## Setting the in-plane stress of Cu2S (Pn-3m) by biaxial strain in the (001) plane

This section determines the biaxial strain in the (001) plane at which Cu2S (Pn-3m) has an in-plane stress of 0.198 GPa, within 0.030 GPa, using MACE-MPA-0 in MACE. For this search, the permitted settings are -3, -1.5, +1.5 and +3 % and no others.

The first run, at -3 %, gives -0.163 GPa. It is known that more stretching needs more tensile stress. As the current value is too low, the next setting is -1.5 %, and it gives -0.100 GPa. Since the last step did not go far enough, +1.5 % is tried next, giving 0.190 GPa. The target of 0.198 GPa is met within the tolerance, and no further runs are needed.